Target minimum direct gap of AlGa2N3 (I-4m2): scan over shear strain between [100] and [001]

This search looked for the shear strain between [100] and [001] at which AlGa2N3 (I-4m2) had a minimum direct gap of 2.304 eV, within 0.010 eV. All runs used PBEsol in VASP. Calculations were possible only at 0, +1.5, +3 and +4.5 %, so the search was restricted to these settings.

Starting at 0 %, the calculation returned 2.409 eV. The first result, obtained at the end of the available range, was too high. Only one direction was left to search, and +1.5 % was tried next. It gave 2.385 eV. Going further in the same direction, we ran the calculation at +4.5 % and obtained 2.262 eV. A linear estimate from the last two runs put the target at about +3.5 %, so we ran at +3 %, the closest setting available. It gave 2.330 eV. Both +3 % and +4.5 % were run, and their results bracketed 2.304 eV without either falling inside the tolerance. The nearer one was +3 %, which gave 2.330 eV. Joining the two results by a straight line suggested that the target would be met at about +3.6 %.